# Finding a crystal with a given maximum zone-centre phonon frequency without LO shift among crystals of space group Pmmm that contain silicon

Here is a search problem. Which of these 12 crystals of space group Pmmm that contain silicon has a maximum zone-centre phonon frequency without LO shift of 306 cm⁻¹ to within 3 cm⁻¹? We answer it with UPET 0.3.1 at the PET-OMat-S level, one candidate after another. For every candidate the mean atomic mass is already known. Here it is:

| candidate | mean atomic mass (u) |
|---|---|
| Hf2TiTaSi4 | 87.3 |
| TiNbSi2 | 49.2 |
| Ta2ZnSi | 113.8 |
| HfNbSi2 | 81.9 |
| Zr3NbSi4 | 59.9 |
| TiVSi2 | 38.7 |
| Ta3VSi4 | 88.3 |
| WSi2GeO8 | 36.7 |
| TiNbSiGe | 60.4 |
| ZrTiTa2Si4 | 76.7 |
| ZrNbSi2 | 60.1 |
| ZrTi2PdSi4 | 50.7 |

Among crystals of space group Pmmm that contain silicon, a higher mean atomic mass has mostly gone with a lower maximum zone-centre phonon frequency without LO shift in earlier results, which tells us where to look.

1. Our first calculation is for TiNbSiGe, and it gives a maximum zone-centre phonon frequency without LO shift of 358 cm⁻¹.
2. That's above the target. Next is ZrTiTa2Si4, whose mean atomic mass is higher at 76.7 u, and it gives 392 cm⁻¹.
3. This time the rule of thumb failed: ZrTiTa2Si4 took us further from the target. The mean atomic mass alone does not decide the outcome. Since the result exceeds the target, the next candidate has a higher mean atomic mass. This is Ta3VSi4 (88.3 u), which gives 401 cm⁻¹.
4. Contrary to what we expected, Ta3VSi4 is further from the target. Clearly, more than the mean atomic mass matters. Since the result exceeds the target, the next candidate has a higher mean atomic mass. This is Ta2ZnSi (113.8 u), which gives 307 cm⁻¹.

The result is close enough, so the search can stop here with this crystal.